The question was which of 12 crystals that contain hafnium had a minimum direct gap of 2.66 eV, within 0.20 eV. The minimum direct gap was calculated with MS2 in GPAW, one candidate at a time. Relaxation of the crystal structures had been carried out earlier, with PBEsol. The table below lists the mean atomic mass of the candidates, which was known before the search began.

| candidate | structure | mean atomic mass (u) |
|---|---|---|
| HfGeO3 | cubic perovskite | 59.82 |
| ZrHfO4 | P-4m2 | 55.62 |
| Sc2HfSiO7 | Cm | 37.13 |
| HfNiSi | half-Heusler | 88.42 |
| HfTiSn2O8 | P-1 | 49.31 |
| HfSi4C5 | P3m1 | 35.09 |
| HfFe2MoSb2 | R3m | 104.94 |
| HfSiO4 | F-43m | 45.10 |
| HfNiGe | half-Heusler | 103.27 |
| HfPbO3 | cubic perovskite | 86.74 |
| HfTiO4 | P-4m2 | 48.39 |
| HfTiPb2O6 | Pmm2 | 73.68 |

Among crystals that contain hafnium, a higher mean atomic mass had mostly gone with a smaller minimum direct gap in earlier results. The choice of candidates followed this trend.

The first crystal calculated was HfPbO3. Its minimum direct gap came out at 2.45 eV.

The result fell short of the target, and a candidate with a lower mean atomic mass was chosen, HfTiPb2O6 at 73.68 u. This gave 2.58 eV.

This crystal matched the target, and the search was complete after two runs.